**Target volume per atom among crystals that contain nitrogen**

Among 10 crystals that contain nitrogen, one with a volume per atom of 18.89 Å³, within 0.40 Å³, is sought. Candidates are calculated one at a time with PBE+D4 in CP2K.

Known mean atomic mass of the candidates:

| candidate | structure | mean atomic mass (u) |
|---|---|---|
| Al3Ga4As3N4 | Cm | 46 |
| ZnSiN2 | R3m | 30 |
| GaBAsN | P-6m2 | 42 |
| AlBAsN | P-6m2 | 32 |
| Al2Ga2AsN3 | P3m1 | 39 |
| In3SbPN | Imm2 | 85 |
| GaIn2As2N | I-4m2 | 77 |
| Si2N2O | Cmc2_1 | 20 |
| AlGa6InN8 | P-42m | 42 |
| Sr2ZnN2 | I4/mmm | 54 |

In earlier results for crystals that contain nitrogen, the volume per atom is mostly larger where the mean atomic mass is higher. Candidates are chosen accordingly.

The search starts with AlBAsN, whose volume per atom comes out as 14.85 Å³.

To bring the value up, Al3Ga4As3N4 with a higher mean atomic mass (46 u) is calculated next: 15.22 Å³.

Too low. Next is Sr2ZnN2, whose mean atomic mass is higher at 54 u, giving 19.17 Å³.

With the result inside the tolerance of the target, this crystal is the one sought. The search took three runs.